Adjusting strain along [110] under uniaxial stress to reach a set uniaxial stress in NbO2 (I4_1/amd)

The question was which strain along [110] under uniaxial stress gave NbO2 (I4_1/amd) a uniaxial stress of -2.489 GPa, within 0.200 GPa. It was answered with calculations using PBEsol in VASP. Calculations could be carried out only at -1, -0.5, +0.5 and +1 %.

At +0.5 %, the first run gave 1.196 GPa.

Because more stretching needs more tensile stress, a result that was too high indicated which side to search next. The workflow ran -1 % and obtained -2.385 GPa. This met the tolerance, and no further runs were needed. In total, two runs were made.